### Determination of the biaxial strain in its plane at which BiSbTe2Se (single layer) attains a specified mean nearest-neighbour distance

This entry documents a search for the biaxial strain in its plane at which BiSbTe2Se (single layer) attains a mean nearest-neighbour distance of 3.11 Å (tolerance 0.01 Å), using rVV10 in VASP. Results exist for the settings 0, +1, +2 and +4 % only. Intermediate settings were not computed.

The search begins at 0 %, where the result is 3.07 Å.
As stretching a crystal usually moves its atoms apart, and the value obtained so far was too low, the search continued with +2 %. The result was 3.09 Å.
A straight line through the last two runs reaches the target at about +4.0 %. The nearest available setting is +4 %, which gives 3.11 Å.
With this result the target of 3.11 Å is met within the tolerance, and the search ends.